One candidate at a time, r2SCAN+D3(BJ) runs in GPAW look for a crystal among 11 crystals that contain potassium with a minimum direct gap of 2.35 eV, within 0.20 eV. The geometries used here were relaxed with PBE beforehand.

The table gives the known mean atomic mass for every candidate.

```
candidate  structure  mean atomic mass (u)
K6CdTe4       P6_3mc                    78
KAuTe5          Ibam                   125
KNaH2S2           Pm                    21
RbKBi2O4          C2                    76
K2SiF6         Fm-3m                    24
KAuS5           Ibam                    57
KNaTe2H2          Pm                    53
K4LiGaF8        C2/m                    28
K2CuAs          Cmcm                    54
K4LiAlF8        C2/m                    24
K4SnS4         P-43m                    45
```

For crystals that contain potassium, earlier results suggest that the minimum direct gap is mostly smaller where the mean atomic mass is higher, so the choice follows the mean atomic mass.

1. First up is KNaH2S2, at 3.46 eV.
2. To come down, the next choice is K4LiGaF8, whose mean atomic mass of 28 u is higher. It gives 5.40 eV.
3. K4LiGaF8 breaks the rule of thumb and moves away from the target. Since mean atomic mass is not all that counts, the search goes on. To come down, the next choice is K6CdTe4, whose mean atomic mass of 78 u is higher. It gives 2.06 eV.
4. A straight line through the two latest results reaches the target at a mean atomic mass of about 74 u. Next is RbKBi2O4, the closest left at 76 u, giving 2.35 eV.

This crystal fits the target, so the search stops here.